Among 8 bromine-doped crystals, a crystal is sought with a change in volume per atom of 1.162 %, within a tolerance of 0.200 %. The change in volume per atom of each candidate is calculated in turn with PBE, using Quantum ESPRESSO 7.5.

The candidates, together with their distances to the site's neighbours from earlier calculations, are listed below.

```
candidate,crystal structure,defect,mean distance to neighbours (Å)
ZrHfGe2S2,P4mm,"Br-doped, cell of 24 atoms",2.8479
LaCl3,P6_3/m,"Br-doped, cell of 24 atoms",3.3932
MgZnO2,P3m1,"Br-doped, cell of 32 atoms",2.4705
AgCl,rock salt,"Br-doped, cell of 32 atoms",2.8639
BaCd2TeC,P3m1,"Br-doped, cell of 30 atoms",3.4027
GeO2,P3_121,"Br-doped, cell of 27 atoms",2.4609
MgCdTe2,P3m1,"Br-doped, cell of 36 atoms",3.0714
Re2MoO9,Cmmm,"Br-doped, cell of 24 atoms",2.2691
```

Previous results for bromine-doped crystals indicate that the change in volume per atom is mostly smaller where the distance to the site's neighbours is larger. This relation informs the selection.

For Br-doped MgZnO2, the first candidate, the calculation yields 6.211 %. To lower the result, the search moves to a larger distance to the site's neighbours, selecting Br-doped MgCdTe2 (3.0714 Å). The value obtained is 1.035 %. Accordingly, this is the crystal that was looked for, and no further candidates need be examined.